To find the pressure at which the density of PtRu9 (P-6m2) comes to 13.50 g/cm³, give or take 0.02 g/cm³, I did a series of PET-MAD-S 1.6 runs in UPET. The only settings available for runs are 0, 2.5, 5 and 10 GPa.

Starting at 0 GPa, I get 13.39 g/cm³.

The result so far is too low. Since pressure raises the density, I moved to 2.5 GPa, which gives 13.51 g/cm³.

That is within the tolerance, so the search ends here.

If I interpolate between runs, the setting for exactly 13.50 g/cm³ is about 2.29 GPa.